We searched for the share of Ga replaced by Al that brought the density of Ga4GeSb2Te (I-42m) to 4.2 g/cm³, to within 0.1 g/cm³, using PBEsol calculations in the unnamed plane-wave code. Only a fixed set of settings was available for the simulations: 0, 25, 50, 75 and 100 %.

Starting at 50 %, the calculation returned 4.8 g/cm³. The value was above the target, but one run gave no direction, so the next was made at 0 %, giving 5.5 g/cm³.

A straight line through the last two runs reached the target at about 93 %. The nearest available setting was 100 %, which gave 4.1 g/cm³. This matched 4.2 g/cm³ closely enough, and the search was complete.